Task: find the strain along [001] under uniaxial stress at which the transverse strain of ZrO2 (Pca2_1) reaches 0.37 %, within 0.04 %. We answer this with PBE calculations in VASP 6.6.1. The available settings are -1.6, -0.8, +0.8 and +1.6 %. No other values can be used.

The first run is at +1.6 %. It gives -0.36 %. The current value is too low. Because a crystal that is stretched in one direction usually shrinks across it, the next setting is +0.8 %. This run gives -0.18 %.

From the last two runs, a straight line points to about -1.64 %. We use -1.6 %, the nearest available setting. The result is 0.36 %. That meets the target of 0.37 %. No more runs are needed.